## Finding the share of Sb replaced by As at which Al8In2Sb5P5 (Cm) has the desired volume per atom

At what share of Sb replaced by As does the volume per atom of Al8In2Sb5P5 (Cm) reach 24.394 Å³, within 0.100 Å³? This is determined by calculations with PBE in VASP 6.6.1. The runs are restricted to the settings 0, 20, 60, 80 and 100 %. Intermediate values cannot be computed.

At 20 %, the first calculation yields 25.550 Å³. The value is too high, but a single run does not indicate the direction. A second run at 0 % gives 26.150 Å³. Drawing a straight line through the last two results places the target at about 59 %. The run is made at 60 %, the nearest setting, and gives 24.330 Å³. The target is 24.394 Å³, and this result falls within the tolerance. The search ends after three runs.